Our task is to find the biaxial strain in the (0001) plane that brings the minimum direct gap of GaPO4 (P3_121) to 4.273 eV, within 0.009 eV. Each trial is a calculation with LDA, run in SIESTA. A different method, PBE, was used to relax the structures first. The available settings are limited to -2.4, -1.2, 0, +1.2 and +2.4 %. Other settings cannot be computed.

A first calculation at 0 % gives 4.330 eV. Too high. Since one run gives no direction, the next run is at -1.2 %, and it yields 4.370 eV.

From the last two points, a straight line predicts the target at roughly +1.7 %. At +1.2 %, the nearest available setting, we get 4.279 eV. That value is near enough to the target, so we stop after three runs.